### Crystals of space group P6_3/mmc that contain oxygen: search by band gap

Which of the 13 crystals of space group P6_3/mmc that contain oxygen has a band gap of 1.97 eV, to within 0.10 eV? Calculations with LDA (VWN) in FLEUR answer this, taking one candidate at a time. The geometries were taken from a prior relaxation with PBEsol.

Values of mean atomic mass, already known for all candidates, are as follows.

```
candidate	mean atomic mass (u)
GaAgO2	52.40
LuGaO3	58.54
ScAlO3	23.99
GaCuO2	41.32
GaBiO3	65.34
TlCuO2	74.98
LiNbO2	32.96
CuScO2	35.12
AlCuO2	30.63
GaInO3	46.51
InAgO2	63.67
InCuO2	52.59
ScGaO3	32.54
```

Among crystals of space group P6_3/mmc that contain oxygen, a higher mean atomic mass has in earlier results mostly gone with a smaller band gap. The choice of candidates follows this rule. Starting with InCuO2, the calculated band gap is 0.36 eV. Since the value lies below the target, ScAlO3 is chosen for its lower mean atomic mass of 23.99 u. It yields 2.72 eV. A straight line through the last two results puts the target at a mean atomic mass of about 33.08 u. Of the crystals left, LiNbO2 comes nearest, with 32.96 u, and gives 1.65 eV. A linear estimate gives about 30.28 u for the mean atomic mass required. Among the candidates not yet calculated, AlCuO2 is closest at 30.63 u. Its result is 2.01 eV. This is the crystal sought. The search is complete after four runs.